Objective: a density of 4.982 g/cm³ ± 0.020 g/cm³ for Sn4Te2SeS5 (Cm), reached by adjusting the biaxial strain in the (010) plane. Method: PBEsol, run in VASP 6.6.1. No settings other than 0, +1.5, +3 and +4.5 % can be run.

The first run, at +1.5 %, gives 5.100 g/cm³. The result so far is too high, and stretching a crystal usually lowers its density. On that basis the search continues with +4.5 %, which returns 4.874 g/cm³. By a linear estimate the target lies at about +3.1 %. The nearest setting, +3 %, is run next and gives 4.986 g/cm³. That meets the target of 4.982 g/cm³ within the set tolerance, so no further runs are needed.